This search varies the strain along [11-20] under uniaxial stress for Si3N4 (P31c). The target is a band gap of 4.566 eV, give or take 0.010 eV. The calculations use PBE in Quantum ESPRESSO 7.5. Runs are possible only at 0, +0.8, +1.6 and +2.4 %.

First run: at 0 %, the value is 4.634 eV.
The first run at an extreme setting gave a value that was too high. This leaves settings on one side only. We therefore try +1.6 %. The result is 4.487 eV.
Drawing a straight line through the last two results gives about +0.74 %. The nearest setting we can use is +0.8 %. There the value is 4.562 eV.
The result lies within the tolerance. No further runs are needed.